The task is to identify which of 8 crystals of space group F-43m has a net spin moment per atom of 1.636 μB within 0.003 μB. Candidates are calculated one after another with HSE06, using the unnamed code. Earlier calculations provide the density of states near the Fermi level of every candidate, as summarised in the table below.

```
candidate  DOS within 0.2 eV of the Fermi level (states/eV per atom)
Fe2PtSn                                                          0.3
Fe2RuSn                                                          0.5
Fe2PtPb                                                          0.3
Fe2CoSi                                                          0.6
Fe2PtSi                                                          0.2
MnCoPtGe                                                         0.2
MnCoIrGe                                                         0.2
Fe2IrSn                                                          0.5
```

Candidates were chosen with reference to earlier results for crystals of space group F-43m, which show that a higher density of states near the Fermi level mostly goes with a larger net spin moment per atom. The first candidate is Fe2PtPb, for which a net spin moment per atom of 1.546 μB is obtained. Since the value is too low, the search moves to a higher density of states near the Fermi level. For Fe2RuSn, with 0.5 states/eV per atom, 1.568 μB is obtained. This result is too low, so a crystal with a higher density of states near the Fermi level is taken next: Fe2CoSi, with a density of states near the Fermi level of 0.6 states/eV per atom. It gives 1.636 μB. As this value lies within the tolerance of the target, the search among the crystals was concluded with this candidate.